Adjusting the share of B replaced by Al until BN (single layer) has the required maximum zone-centre vibration frequency

Which share of B replaced by Al puts the maximum zone-centre vibration frequency of BN (single layer) at 1293 cm⁻¹, within 30 cm⁻¹? Calculations with PBEsol in VASP 6.6.1 settle it. Runs are only available at 0, 33.3, 66.7 and 100 %.

First run at 66.7 %, result 1148 cm⁻¹. Too low, but one run can't show which way to move. A second run at 33.3 %: 1207 cm⁻¹. Right direction, but not far enough, so next is 0 %: 1359 cm⁻¹. No setting reaches 1293 cm⁻¹ within the tolerance. 0 % and 33.3 % are neighbours and bracket it, but both miss. The closest is 0 % with 1359 cm⁻¹, and a straight line between the two results crosses 1293 cm⁻¹ at about 14 %.